# Matching a set value of minimum direct gap in a screen of crystals of space group Pm

It was to be determined which of 8 crystals of space group Pm has a minimum direct gap of 0.334 eV within 0.080 eV. Candidates were calculated one after the other using GPAW at the PBEsol+D3 level. The crystal structures had been relaxed beforehand with PBEsol.

The mean atomic mass, already known for each candidate, is listed in the following table.

| candidate | mean atomic mass (u) |
|---|---|
| Si5GeN8 | 23.22 |
| GaInAsP | 72.61 |
| Zn3CdSeS3 | 60.46 |
| Mg4ZnCdAs4 | 57.47 |
| Mg2ZnCdO4 | 36.30 |
| Al2GaInSe6 | 71.23 |
| Ga3AlN4 | 36.52 |
| ZnGa6SiN8 | 38.99 |

In earlier results for crystals of space group Pm, candidates with a higher mean atomic mass mostly showed a smaller minimum direct gap. The search is directed accordingly.

1. Si5GeN8 was calculated first, yielding a minimum direct gap of 4.175 eV.
2. The value exceeds the target. Accordingly, GaInAsP, whose mean atomic mass is higher at 72.61 u, was calculated next and yielded 0.286 eV.

This crystal meets the tolerance and is recorded as the result of the search, which required two runs.